At which share of Sc replaced by Zr does the Poisson's ratio of Sc6GaTe2 (P-62m) reach 0.2920, within 0.0020? Answered by PET-OMat-S calculations in UPET. Settings other than 16.7, 66.7, 83.3 and 100 % cannot be run.

The first setting, 100 %, gives 0.3110. Too high at the first run, which used the outermost setting. The next run therefore uses 66.7 % and gives 0.2816. By a linear estimate the target lies at about 78 %. Next run at 83.3 %, the nearest setting: 0.2932. This lies within tolerance. No further runs are needed.

The runs are collected in the table below, earliest first.

| share replaced (%) | Poisson's ratio |
|---|---|
| 100 | 0.3110 |
| 66.7 | 0.2816 |
| 83.3 | 0.2932 |